Finding the share of Ba replaced by Sr that gives Ba5Ta2Nb2O15 (P-3m1) the wanted volume per atom

Question: which share of Ba replaced by Sr brings the volume per atom of Ba5Ta2Nb2O15 (P-3m1) to 14.16 Å³, within 0.08 Å³? We use r2SCAN calculations in the unnamed code to find out. Only the settings 0, 40, 60, 80 and 100 % can be used for the runs.

Run 1 is at 100 %. We get 13.33 Å³.

The first run used the setting at one end of the range, and its value is too low. Only settings on one side are left. The next run uses 80 %. It gives 13.58 Å³.

A straight line through the last two runs reaches the target at about 34 %. The nearest available setting is 40 %. It gives 13.98 Å³.

That was the right direction, but we are not there yet. Next we run at 0 %. It gives 14.39 Å³.

The search ends without a match. The results for 0 % and 40 % enclose 14.16 Å³, but both miss the tolerance. We report 40 %, which gives 13.98 Å³. A straight line between the two points gives roughly 22 %.

For reference, the table below lists the runs in the order in which they were carried out.

```
share replaced (%)  volume per atom (Å³)
100                                13.33
80                                 13.58
40                                 13.98
0                                  14.39
```